W2Se3S (P3m1): density against strain along [1-100] under uniaxial stress

Target: density of W2Se3S (P3m1) at 8.84 g/cm³ ± 0.01 g/cm³. Variable: strain along [1-100] under uniaxial stress. Method r2SCAN+D3(BJ), program unnamed. Runs are available only at -0.75, 0, +0.75 and +1.5 %.

At -0.75 %: 8.92 g/cm³. The result is too high, and stretching a crystal usually lowers its density. That points to 0 %, which was run next and gives 8.88 g/cm³.

A line through the last two results gives about +0.75 %. Nearest setting is +0.75 %, result 8.84 g/cm³. That meets the tolerance. No further runs needed.